Tuning the lattice parameter a of Si3Ge2Sn3 (R3m) by pressure

Using tblite with GFN1-xTB, runs at several values of the pressure are made until the lattice parameter a of Si3Ge2Sn3 (R3m) is within 0.002 Å of 4.185 Å. Runs are available only at the following settings: 0, 0.5, 1, 1.5 and 2 GPa.

A first run at 0 GPa yields 4.230 Å. Going to 0.5 GPa is the natural next step, because the value is too high and pressure usually shortens the lattice parameters. The run at 0.5 GPa gives 4.219 Å.

The last two runs, joined by a straight line, give an estimate of about 2.05 GPa. The next run therefore goes to 2 GPa, the nearest available setting, giving 4.186 Å. This is close enough to 4.185 Å, so no further runs are needed.